**Finding a crystal with a chosen elastic constant C12 among crystals that contain magnesium**

In this example we had 12 crystals that contain magnesium and wanted to find one with an elastic constant C12 of 43 GPa, within 3 GPa. We calculated the elastic constant C12 with SevenNet-0 in SevenNet, one candidate at a time. For each candidate, the formation energy was available from earlier calculations, and we gathered these values into the table below.

```
candidate            formation energy (eV/atom)
Mg2SiSnN4 (I-4)                         -0.7724
Mg4Zn3O7 (R-3m)                         -2.1343
MgHg5Se3S3 (P3m1)                       -0.3644
MgZnSiGeO6 (R3)                         -2.1544
Mg8As4Br3Cl (R-3m)                      -0.9476
Mg2HfSnO6 (R3)                          -2.6635
Ba3Mg2CdB3O9F3 (R3)                     -2.8188
Mg3P2 (P-3m1)                           -0.6384
Mg2CdCu (Heusler)                       -0.0519
MgZn5O6 (R3)                            -1.6722
MgZn4O5 (R3m)                           -1.7031
MgHgS2 (R-3m)                           -0.7296
```

We used a trend seen in earlier results for crystals that contain magnesium: those with a higher formation energy mostly had a lower elastic constant C12. This guided which candidate we picked.

1. The first candidate was MgHgS2, and its elastic constant C12 came out as 21 GPa.
2. Since the value was too low, the next candidate needed a lower formation energy. We took Mg8As4Br3Cl (-0.9476 eV/atom), which gave 43 GPa.

Since this matched the target of 43 GPa closely enough, we had found the crystal we wanted.